The task was to find the strain along [0001] under uniaxial stress at which the mean nearest-neighbour distance of CaLu2ZrCu4 (R-3m) reached 2.8343 Å, within 0.0020 Å. This was answered with calculations using PBE in GPAW 26.7.0. The available settings were -1.5, -0.75, 0, +0.75 and +1.5 %, and no runs were made at other values.

We started at 0 %, which gave 2.8270 Å. The next setting followed from physics: stretching a crystal usually moves its atoms apart. As the value was too low, we ran +1.5 %, which gave 2.8431 Å. A straight line through the last two runs reached the target at about +0.68 %. The nearest available setting was +0.75 %, which gave 2.8354 Å. With this result inside the tolerance, the search was complete after three runs.